This search goes through 15 crystals of space group C2/m looking for a minimum direct gap of 1.8 eV, within 0.2 eV. We run PBE in the unnamed code on one candidate at a time.

Here is the mean nearest-neighbour distance of every candidate, as found in earlier calculations.

| candidate | mean nearest-neighbour distance (Å) |
|---|---|
| La4ZnPdO8 | 2.1540 |
| Sr4NbAlO8 | 2.1211 |
| Pb5Se3S2 | 3.0376 |
| Sc3Ga2N5 | 2.1322 |
| Sc3GaIn2N6 | 2.2237 |
| Hf3GeO8 | 1.9991 |
| Y2O3 | 2.2430 |
| Sc4In3N7 | 2.2437 |
| ZrHfO4 | 2.0766 |
| ZrTiZn2O6 | 1.9572 |
| Sb4Te3Se3 | 2.8968 |
| YSc4AlN6 | 2.2157 |
| Sc4Al3InN8 | 2.1285 |
| HfSn3O8 | 2.0893 |
| Sc3AlN4 | 2.1751 |

Earlier results for crystals of space group C2/m show that those with a larger mean nearest-neighbour distance mostly have a smaller minimum direct gap. We use this to guide the choice.

The first candidate is Pb5Se3S2, and it gives 0.5 eV.

To bring the value up to the target, we chose a crystal with a smaller mean nearest-neighbour distance, namely Sb4Te3Se3 at 2.8968 Å. The result is 0.2 eV.

The result for Sb4Te3Se3 moved away from the target, against the rule of thumb, so the mean nearest-neighbour distance is not all that matters. We carry on with the search. To bring the value up to the target, we chose a crystal with a smaller mean nearest-neighbour distance, namely Sc4In3N7 at 2.2437 Å. The result is 1.7 eV.

This is the one we were looking for, found after three runs.